### Finding the right biaxial strain in the (110) plane for a chosen minimum direct gap in ZrGeO4 (I-4m2)

We look for the biaxial strain in the (110) plane that gives ZrGeO4 (I-4m2) a minimum direct gap of 3.09 eV, within 0.04 eV. Each run is an LDA calculation in VASP. Runs were possible at a fixed set of settings only. These were 0, +1.5, +3 and +4.5 %.

The search begins at +4.5 %, with a result of 2.81 eV. The search began at an extreme setting. The result came out too low. Only settings on one side can raise it, so +3 % is next. The new value is 3.08 eV. The value is within the tolerance. No further runs are needed.